## Setting the Poisson's ratio of NaF (rock salt) by varying the share of F replaced by H

We ask at which share of F replaced by H the Poisson's ratio of NaF (rock salt) reaches 0.198, within 0.003. We answer this with PBEsol calculations in Quantum ESPRESSO. Calculations are available only at 0, 25, 50, 75 and 100 %.

We start at 0 %. This gives 0.234. At the edge of the available range, the first setting gives a value above the target. The search is thus restricted to one side. Setting 25 % is tried next and yields 0.225. Fitting a straight line to the last two points gives roughly 100 %. The nearest setting we can use is 100 %. It returns 0.171. The values at 25 % and 100 % lie on either side of the target. A run at 75 % in between yields 0.197. With this result inside the tolerance, the search stops. The exact value 0.198 corresponds to roughly 73.2 %, by interpolation between the runs.